## Finding the biaxial strain in the (0001) plane that gives Sc4GeTe7 (P-3m1) a chosen effective hole mass

The task is to find the biaxial strain in the (0001) plane at which Sc4GeTe7 (P-3m1) has an effective hole mass of 0.38 mₑ. A deviation of 0.01 mₑ is allowed. Each run uses LAK in VASP. Before these calculations, all structures were relaxed with rev-vdW-DF2. The calculations can be done only at -0.8, 0, +0.8 and +1.6 %.

The first setting tried is 0 %. It yields 0.41 mₑ. Too high so far. A single run cannot show the direction. We therefore try -0.8 %, which gives 0.38 mₑ. The value lies within the tolerance. We stop after two runs.